## Tuning the density of Ba2ZrSnO6 (P4/mmm) by varying the biaxial strain in the (001) plane

The aim was a density of 6.203 g/cm³ for Ba2ZrSnO6 (P4/mmm), within 0.020 g/cm³, by varying the biaxial strain in the (001) plane. Calculations used MACE-MPA-0 in MACE. Only -2.4, -1.2, 0, +1.2 and +2.4 % are available as settings for the runs.

Starting at +1.2 %, we obtain 6.299 g/cm³.

The current result is too high. Because stretching a crystal usually lowers its density, the search moved to +2.4 %, which gave 6.192 g/cm³.

The result is close enough to 6.203 g/cm³, so no further runs were needed.

An interpolation between the runs places exactly 6.203 g/cm³ at about +2.28 %.